At which pressure does the mean nearest-neighbour distance of YB2 (P6/mmm) reach 2.159 Å, within 0.002 Å? Calculations with MACE-MPA-0 in MACE 0.3.16 answer this. The possible settings are 0, 3, 6 and 12 GPa. Values between them were not calculated.

The first run, at 3 GPa, gives 2.146 Å.

The last result was too low. In general, pressure usually brings the atoms closer together. This led to 0 GPa as the next setting, with a result of 2.159 Å. This is within the tolerance, and the search ended.